BLYP calculations in VASP are used to find the thickness of a hydrogen-capped film with (110) faces at which SiGe (zinc blende) has a band gap of 1.258 eV, to within 0.040 eV. Only the settings 4, 5.9, 7.9 and 9.9 Å are open for runs.

Starting at 5.9 Å, the result is 1.586 eV. This is too high, but one point gives no direction. Trying 7.9 Å, which gives 1.370 eV. Right direction, not far enough. Next at 9.9 Å: 1.272 eV. This meets the target within the tolerance, and no further runs are needed.